Question: at which biaxial strain in the (001) plane does the volume per atom of InSb (I-4m2) reach 27.265 Å³, within 0.030 Å³? Calculations with r2SCAN in VASP answer it. Runs are available only at -1, -0.5, 0, +0.5 and +1 %.

Starting at 0 % gives 27.585 Å³. The value so far is too high. Since stretching a crystal usually gives it more volume, the next setting is −1 %. It gives 27.244 Å³. That is close enough to 27.265 Å³. Search done after two runs. By interpolation between runs, the setting for exactly 27.265 Å³ is about −0.938 %.